In this example we had 14 crystals of space group Amm2 and wanted to find one with a maximum zone-centre phonon frequency without LO shift of 154 cm⁻¹, within 20 cm⁻¹. We calculated the maximum zone-centre phonon frequency without LO shift with MACE-MPA-0 in MACE, one candidate at a time.

For each candidate, the mean nearest-neighbour distance was available from earlier calculations, and we gathered these values into the table below.

| candidate | mean nearest-neighbour distance (Å) |
|---|---|
| WSiO5 | 1.8382 |
| NaLaHf2Te6 | 2.8807 |
| BaTiO3 | 2.0700 |
| WSnO5 | 1.9250 |
| TaW2N3 | 2.1768 |
| Ta6CN5 | 2.0679 |
| WGeO5 | 1.8902 |
| Al3CoNiCu | 2.4255 |
| FeNiB | 2.1316 |
| CsLuTi2O6 | 2.0058 |
| WPbO5 | 1.9571 |
| Sr2HfTiO6 | 2.0852 |
| Ta5V3N8 | 2.1358 |
| BaNb6O16 | 1.9935 |

We used a trend seen in earlier results for crystals of space group Amm2: those with a larger mean nearest-neighbour distance mostly had a lower maximum zone-centre phonon frequency without LO shift. This guided which candidate we picked.

The search started with WSiO5. The calculation gave 853 cm⁻¹. The last value was too high, so we looked for a larger mean nearest-neighbour distance. With 2.8807 Å, NaLaHf2Te6 fit, and it gave 163 cm⁻¹. This crystal met the target of 154 cm⁻¹ within the tolerance, so we stopped.